## Adjusting biaxial strain in the (111) plane to reach a target minimum direct gap in AlAs (zinc blende)

For AlAs (zinc blende), the biaxial strain in the (111) plane is varied until the minimum direct gap comes to 1.83 eV within 0.01 eV, with each run calculated by LDA in GPAW. The crystal structures used here had been relaxed beforehand with r2SCAN. For now, the runs are limited to the settings -1, -0.5, 0, +0.5 and +1 %.

A first run at 0 % comes out at 1.79 eV.

That is too low, and one run does not show which way to go, so a second run follows at −0.5 %. It gives 1.83 eV. This lies within the tolerance, so the search ends here.